# Tuning the mean nearest-neighbour distance of Mg3CdO4 (Pm-3m) by biaxial strain in the (111) plane

This memo reports a search for the biaxial strain in the (111) plane at which Mg3CdO4 (Pm-3m) has a mean nearest-neighbour distance of 2.2075 Å, to within 0.0008 Å. All runs use PBE in GPAW. Only the following settings can be checked: -1.5, -1, -0.5 and 0 %.

A first calculation at -0.5 % returns 2.2128 Å. So far the value is too high, and stretching a crystal usually moves its atoms apart. On that basis -1 % is next. Outcome: 2.2076 Å. That is within tolerance of the target, so the search stops here.